Search over biaxial strain in the (010) plane for Ge2Bi2Te5 (Cm). Target volume per atom: 35.4 Å³ ± 0.1 Å³. Method PBE, program GPAW 26.7.0. The available settings are 0, +1, +2 and +3 %, and no others can be run.

The first calculation, at 0 %, returns 33.5 Å³. As stretching a crystal usually gives it more volume, a value that is too low calls for a step toward +1 %. That run gives 34.2 Å³.

Drawing a line through the last two results gives about +2.7 %. At +3 % the result is 35.5 Å³. That meets the target of 35.4 Å³ within tolerance. Search closed after three runs.